## Finding the share of Si replaced by Ge that gives Si (I4/mmm) a chosen transverse speed of sound

Using r2SCAN in VASP 6.6.1, we search for the share of Si replaced by Ge at which the transverse speed of sound of Si (I4/mmm) equals 2.83 km/s, give or take 0.05 km/s. Since calculations could be done at 0, 37.5, 62.5, 87.5 and 100 % only, the question must be answered among these values.

The first run, at 37.5 %, gives 3.82 km/s. The result lies above the target, and the direction is not yet known, so we add a run at 0 %. It gives 4.83 km/s. From a straight line through the two latest points, the target should lie at roughly 74 %. A run at 62.5 %, the nearest setting to this, yields 3.41 km/s. Fitting a straight line to the last two runs puts the target at about 88 %. We take 87.5 %, as close as we can get, and find 2.97 km/s. The linear estimate from the last two runs is about 95 %. The nearest setting we can use is 100 %, giving 2.85 km/s. We have thus reached 2.83 km/s within the tolerance, and the search finishes here.